### Films with (0001) faces with a specified surface energy

Target: surface energy = 2.7 J/m² ± 0.1 J/m². Candidates: 11 films with (0001) faces. Method: rigid-ion Morse in LAMMPS, one candidate per run. Known mean nearest-neighbour distance of the candidates (earlier calculations):

```
candidate      crystal structure    film  mean nearest-neighbour distance (Å)
MgO(0001)               P6_3/mmc   6.3 Å                                 2.02
MgGeO3(0001)                 R-3   4.6 Å                                 1.89
Sc2O3(0001)                 R-3c   9.6 Å                                 2.00
TiZnO3(0001)                 R-3   9.2 Å                                 1.93
Li2MnO2(0001)              P-3m1  15.7 Å                                 2.03
MgSiO3(0001)                 R-3   4.6 Å                                 1.84
TiCoO3(0001)                 R-3   9.3 Å                                 1.93
MgTiO3(0001)                 R-3  18.7 Å                                 1.89
Al2O3(0001)                 R-3c   6.5 Å                                 1.74
Gd2O3(0001)                P-3m1   6.0 Å                                 2.32
CaSnO3(0001)                 R-3  15.2 Å                                 2.08
```

Rule from earlier results, limited to films with (0001) faces: a larger mean nearest-neighbour distance mostly goes with a lower surface energy. This rule guides the choice. Calculation begins with Gd2O3(0001), which gives 0.6 J/m². Too low. Next: TiCoO3(0001), with a smaller mean nearest-neighbour distance (1.93 Å). Result: 1.0 J/m². The result falls short of the target. The next candidate has a smaller mean nearest-neighbour distance: Al2O3(0001) (1.74 Å), giving 2.7 J/m². The tolerance is met, and this crystal is the one looked for. The search took three runs.